For Si (Ia-3), which share of Si replaced by Ge gives a mean nearest-neighbour distance of 2.3853 Å, within 0.0060 Å? Each run is a PBE calculation in CP2K. Runs can be made only at 0, 37.5, 50, 87.5 and 100 %. Settings in between cannot be run.

The first run is at 100 %. It gives 2.4876 Å.

The first run used a setting at one end of the range. Its result was too high. Only settings on one side remain. The next run uses 87.5 % and gives 2.4659 Å.

The last two runs define a straight line. It hits the target near 41 %. The run at 37.5 %, the nearest setting, gives 2.3852 Å.

That meets the tolerance, and the search stops after three runs.